This entry determines, by calculations with PBEsol in VASP 6.6.1, the strain along [001] under uniaxial stress that brings the density of states near the Fermi level of FeW (Cmmm) to 0.885 states/eV per atom within 0.004 states/eV per atom. Calculations are available at the following settings only: -2, -1, 0, +1 and +2 %.

Starting at 0 %, one obtains 0.833 states/eV per atom.

The value falls short of the target. As one run does not reveal the direction, +2 % is tried next, giving 0.800 states/eV per atom.

From the last two runs, a linear estimate puts the target at about -3.2 %. At -2 %, the nearest setting to this, the result is 0.886 states/eV per atom.

That result lies within the tolerance, and the search is complete.